At what biaxial strain in the (001) plane does the mean nearest-neighbour distance of MgCd2HgS4 (I-42m) reach 2.472 Å, to within 0.001 Å? We answer this with calculations using PBEsol in the unnamed code. The choice is restricted to -1, -0.5, 0, +0.5 and +1 %, since these are the only settings at which a run can be made.

We begin at 0 % and obtain 2.477 Å. So far the value is too high. Physics gives a clear hint here: stretching a crystal usually moves its atoms apart. Following that hint, we move to −0.5 % and obtain 2.475 Å. The last two points, joined by a straight line, reach the target at about −1.25 %. At −1 %, the nearest setting, the result is 2.473 Å. This is within the tolerance, and the search ends here after three runs.